The pressure at which the mean nearest-neighbour distance of BP (wurtzite) reaches 1.921 Å, within 0.001 Å, is sought here by calculations with LDA in GPAW 26.7.0. The settings considered here are restricted to 0, 1.5, 3 and 6 GPa.

The first run, at 0 GPa, yields 1.940 Å. It is known that pressure usually brings the atoms closer together. With the current value too high, the calculation was therefore repeated at 1.5 GPa, which yielded 1.935 Å. A straight line through the last two runs reaches the target at about 5.7 GPa. The nearest available setting, 6 GPa, gives 1.920 Å. With this value, the target of 1.921 Å is met within the tolerance, so the search was ended after three runs.